At which biaxial strain in the (11-20) plane does the band gap of SiO2 (P3_121) come to 6.28 eV, within 0.01 eV? This is found out here by a series of calculations with r2SCAN, carried out in the unnamed plane-wave code. For the relaxation of the crystal structures, which was done before these calculations, PBE had been used. Calculations can be run only at the following settings: 0, +1, +2 and +3 %.

To begin with, a calculation is made at 0 %. It gives 6.35 eV.

A value that is too high was found at the first setting, which lies at the edge of the available range. All remaining candidates are on one side of it. +1 % is therefore chosen, and the result is 6.28 eV. The result is close enough to the target, 6.28 eV, and no further runs are needed. In total, two runs were made.